For SiC (zinc blende), the shear strain ε_xy was sought at which the energy above the undeformed crystal equalled 1.1 meV/atom to within 0.3 meV/atom. The energy above the undeformed crystal was calculated with r2SCAN using the unnamed code. The calculations were restricted to +0.29, +0.57, +0.86, +1.14, +1.43, +1.71 and +2 %, and no other settings were available.

The first run, at +1.43 %, gave 6.9 meV/atom. The current value was too high, and because the energy rises as the crystal is deformed further, the search turned to the side this implied. At +1.14 % the result was 4.4 meV/atom. Continuing in the same direction, the next calculation was carried out at +0.57 % and gave 1.1 meV/atom. This value satisfied the tolerance set for the target, and the search finished after three runs in total.